At which strain along [100] under uniaxial stress does the band gap of Al3B5N8 (Cm) reach 2.99 eV, within 0.01 eV? You answer this with PBEsol calculations in Quantum ESPRESSO 7.5. Only the settings -2, -1, 0, +1 and +2 % are available for runs.

You start at 0 % and obtain 3.13 eV.

Too high, and with only one point you cannot tell the direction. The next run, at -2 %, gives 2.99 eV. At -2 % the result, 2.99 eV, lies within the tolerance. This takes two runs in total.